At which biaxial strain in the (100) plane does the band gap of Ca2GeO4 (I4/mmm) reach 3.31 eV, within 0.02 eV? We answer this with LDA calculations in Quantum ESPRESSO 7.5. The geometries used here come from earlier relaxations with HSE06. Runs can be performed at -0.75, 0, +0.75 and +1.5 %, but not at any intermediate setting.

A first run at 0 % gives 3.25 eV. The result falls short of the target, and with one point the direction is unclear. At −0.75 % we obtain 3.35 eV. Between the neighbouring settings −0.75 % and 0 % the result passes through 3.31 eV, yet neither run falls within the tolerance. Of the two, −0.75 % is closer, giving 3.35 eV. Interpolating linearly, we expect the target at roughly −0.45 %.